The share of Ni replaced by Pt at which Ni2Pd (Immm) attains a given lattice parameter a

The share of Ni replaced by Pt is sought at which Ni2Pd (Immm) has a lattice parameter a of 2.6195 Å, within 0.0010 Å, using calculations with PBEsol in VASP 6.6.1. No settings other than 0, 5.56, 10 and 25 % were accessible to the calculations.

A first calculation at 0 % gives 2.6094 Å. The value from the first run, made at an extreme setting, lies below the target. With the search thus confined to one side, 10 % follows and gives 2.6197 Å. This lies within the tolerance, and the search ends after two runs. Interpolation between the runs puts exactly 2.6195 Å at about 9.81 %.